Here the question is at which share of S replaced by Se the lattice parameter a of GeSnS2 (P2_1/c) comes to 8.046 Å (within 0.020 Å). Calculations with rev-vdW-DF2 in VASP 6.6.1 provide the answer. Runs are available at 0, 12.5, 50, 87.5 and 100 % and at no other settings.

Beginning at 0 %, we find 7.703 Å. Because the first run was already at a limit of the range and came out too low, the remaining choices all fall on one side. 50 % was next in line and produced 7.891 Å. The linear estimate based on the last two runs is about 91 %. Running at 87.5 %, the nearest setting on offer, gives 8.058 Å. This meets the target of 8.046 Å within the tolerance, which concludes the search.